Tuning the volume per atom of MnFe2Ni5 (C222) by biaxial strain in the (001) plane

Using VASP 6.6.1 with PBEsol, I determine at which biaxial strain in the (001) plane the volume per atom of MnFe2Ni5 (C222) is 11.314 Å³, to within 0.020 Å³. I can run the calculations only at the following settings: 0, +1, +2 and +3 %.

The first run, at 0 %, gives 10.854 Å³.
The last run left the value too low. Given that stretching a crystal usually gives it more volume, the next setting should be +1 %. With it I get 11.009 Å³.
The linear estimate from the last two runs is about +3.0 %. The closest setting is +3 %. It gives 11.319 Å³.
The result lies within the tolerance. I end the search after three runs.